This workflow searches for the pressure that brings the minimum direct gap of AlB7N8 (P-6m2) to 2.93 eV (tolerance 0.02 eV). Each run is an r2SCAN+D3(BJ) calculation in GPAW 26.7.0. No intermediate settings are available, as runs are limited to 0, 1, 2 and 3 GPa.

The search begins with a run at 0 GPa. The result is 3.27 eV.

The first run used a setting at the end of the available range, and its result was too high. Only settings on one side therefore remain, and the next to try is 1 GPa, which gives 3.13 eV.

The last two runs, joined by a straight line, point to about 2.4 GPa. Running at the nearest available setting, 2 GPa, gives 3.01 eV.

Drawing a straight line through the two most recent points suggests about 2.7 GPa. The closest setting that can be used is 3 GPa, yielding 2.92 eV.

With this value inside the tolerance, the workflow finishes.